For MgAg (CsCl type), the share of Mg replaced by Li is to be found at which the lattice parameter a comes to 4.64 Å, with a tolerance of 0.01 Å. The runs are done with PET-OMAD-S in UPET 0.3.1. No settings other than 0, 33.3, 66.7 and 100 % are accessible for the runs.

A first run at 33.3 % gives 4.57 Å.

Too low a value is found, but one run does not show the direction. A second run at 0 % gives 4.64 Å. Since the tolerance is satisfied, the search stops at this point, after two runs.